Which of 16 nitrogen-doped crystals has a substitution energy of 4.15 eV, within 0.20 eV? We calculate the substitution energy for one candidate at a time with MACE-MPA-0 in MACE. The change in volume per atom of every candidate is already known from earlier calculations. The table below collects these values.

| candidate | crystal structure | defect | change in volume (%) |
|---|---|---|---|
| BaTiO3 | Cmm2 | N-doped, +2.4% biaxial strain in the (110) plane, cell of 30 atoms | 0.26 |
| SiC | zinc blende | N-doped, cell of 54 atoms | −0.36 |
| Ta2O5 | Cmmm | N-doped, cell of 28 atoms | 0.41 |
| TiSiO4 | Cmmm | N-doped, cell of 24 atoms | 1.04 |
| Zr3TaAl2C2 | P3m1 | N-doped, cell of 32 atoms | −0.76 |
| La2O3 | P-3m1 | N-doped, cell of 30 atoms | 0.82 |
| NaTlO2 | R-3m | N-doped, cell of 28 atoms | 0.18 |
| NbAlO4 | Pbcn | N-doped, cell of 48 atoms | 0.51 |
| LaSc2RuO6 | R3 | N-doped, cell of 40 atoms | −0.14 |
| Ga3InP4 | Amm2 | N-doped, cell of 32 atoms | −2.90 |
| Be3CdSe3S | R3m | N-doped, cell of 32 atoms | −3.26 |
| YTaO4 | P2_1 | N-doped, cell of 24 atoms | 1.13 |
| SiGe3O8 | Cmmm | N-doped, cell of 24 atoms | 0.90 |
| Si5Ge | P2/m | N-doped, cell of 24 atoms | −4.90 |
| Si8Ge3C5 | P-4 | N-doped, cell of 32 atoms | 0.06 |
| NbVC2 | P-6m2 | N-doped, cell of 36 atoms | −0.34 |

For nitrogen-doped crystals, a larger change in volume per atom has mostly gone along with a higher substitution energy in earlier results. That trend guides which candidate to try. Our first calculation, for N-doped SiC, yields −1.08 eV. The last result is too low, which points to a crystal with a larger change in volume per atom. For N-doped YTaO4, with 1.13 %, we get 4.33 eV. This crystal fits the target of 4.15 eV, which ends the search.